Which of the 8 crystals of space group C222 reaches a band gap of 6.9 eV, within 0.2 eV, follows from calculations with HSE06@PBE in GPAW 26.7.0, run for one candidate at a time. A separate method, LDA, supplies the relaxed crystal structures used here.

The following table lists the mean atomic mass of each candidate, which is already known.

| candidate | mean atomic mass (u) |
|---|---|
| Si2SnO6 | 30.1 |
| SnC2O6 | 26.5 |
| Zn5CdTe6 | 100.4 |
| Si2GeO6 | 25.0 |
| Zr3HfO8 | 48.3 |
| WMo2Sn6 | 120.9 |
| Ge2SnO6 | 40.0 |
| HfSi2O6 | 36.7 |

Among crystals of space group C222, a higher mean atomic mass mostly goes with a smaller band gap, according to earlier results. The search uses this to choose candidates.

A calculation for WMo2Sn6, the first candidate, gives a band gap of 0.5 eV.

Too low. A candidate with a lower mean atomic mass follows, namely Si2GeO6 at 25.0 u, and yields 6.7 eV.

The search ends here, after two runs, with this crystal as the answer.